**Finding the biaxial strain in the (100) plane that gives Mg3Cd2O5 (I4/mmm) a target volume per atom**

We look for the biaxial strain in the (100) plane at which Mg3Cd2O5 (I4/mmm) has a volume per atom of 11.51 Å³, within 0.03 Å³, and run PET-OMAD-S calculations in UPET to find it. Runs exist only at the following settings: -1.2, 0, +1.2 and +2.4 %.

We start at +1.2 % and obtain 11.32 Å³.

The current value is too low, and stretching a crystal usually gives it more volume. The search therefore continues with +2.4 %, where it finds 11.51 Å³.

The result is close enough to the target, and no further run is needed.